Our target is a formation energy of −0.25 eV/atom for In4SbAs2P (Pmm2), within 0.01 eV/atom. We vary the share of In replaced by Al and calculate each setting with MACE-MPA-0 in MACE 0.3.16. At present the workflow accepts just the settings 0, 25, 50, 75 and 100 %.

Our first run uses 100 % and returns −0.42 eV/atom. Because the first run starts at the end of the available range and falls short of the target, the search continues only on the remaining side. Setting 50 % follows and yields −0.30 eV/atom. By a linear estimate, the target lies at about 29 %. The run at 25 %, the nearest available setting, gives −0.25 eV/atom. This lies within the tolerance, and the search closes after three runs.